# Looking through crystals of space group Cmmm for a set value of density

Our target is a density of 8.059 g/cm³, within 0.200 g/cm³, among 11 crystals of space group Cmmm. The density is calculated one crystal at a time with PBEsol in SIESTA. The mean atomic mass is already known for every candidate, as listed below.

```
candidate	mean atomic mass (u)
Sc3InN4	38.21
NbBiO4	60.98
Al3Pt	69.01
CoNi3Si8	38.31
TaNb2P3	76.61
La2YTaO7	59.97
Nb3Cu	85.57
TiNb	70.39
Sc3AlN4	27.23
Sc3GaN4	32.58
ZrV2W3	124.10
```

We can use a trend from earlier results. For crystals of space group Cmmm, the density is mostly higher where the mean atomic mass is higher.

The first candidate, Nb3Cu, comes out at 8.834 g/cm³. Since the result is above the target, we pick TiNb, with a lower mean atomic mass of 70.39 u. Result: 6.859 g/cm³. A straight line through the last two results puts the target at a mean atomic mass of about 79.61 u. Of those left, TaNb2P3 comes nearest (76.61 u), and it gives 7.967 g/cm³. So this is the crystal we wanted, and the search ends here.